The task is to find the pressure at which MoTeO6 (P4/mmm) has a lattice parameter a of 3.763 Å, to within 0.004 Å. The lattice parameter a is calculated with PBEsol in VASP 6.6.1. We are restricted to runs at 0, 1.5, 3 and 6 GPa.

A first run is made at 0 GPa, and it gives 3.788 Å. It is known that pressure usually shortens the lattice parameters. Since the value so far is too high, this points the search toward 3 GPa, and that setting gives 3.770 Å. The result improved without reaching the target. Continuing in the same direction to 6 GPa yields 3.752 Å. The search ends without a match. The results for 3 GPa and 6 GPa, which sit next to each other among the available settings, lie on either side of 3.763 Å, and neither is within the tolerance. The best of them is 3 GPa with 3.770 Å. A straight line between them meets the target near 4.2 GPa.